## Finding a crystal with a given transverse speed of sound among crystals of space group Cmcm

I search 13 crystals of space group Cmcm for a transverse speed of sound of 1.0 km/s, within 0.1 km/s, calculating each candidate in turn with PET-MAD-S 1.6 in UPET. The mean nearest-neighbour distance of each candidate is known from earlier calculations and is listed below.

```
candidate,mean nearest-neighbour distance (Å)
Na2AgAs,2.78
InPbI3,3.26
Na2AgSb,2.94
TaSbO5,1.89
TlCl,2.99
Hf3AlC,2.39
Zn2InN,2.24
CsKCl2,3.16
NaBCl4,2.04
CsLi2Cl3,2.53
NaMgF3,2.04
Cd2SnF6,2.37
NaGaF4,1.95
```

The choice follows what earlier results show for crystals of space group Cmcm, namely that the transverse speed of sound tends to fall as the mean nearest-neighbour distance rises.

First I calculate Na2AgSb and get 1.9 km/s.

Too high, so I move to a larger mean nearest-neighbour distance and pick InPbI3 (3.26 Å). The result is 1.0 km/s.

With this crystal the search is complete after two runs.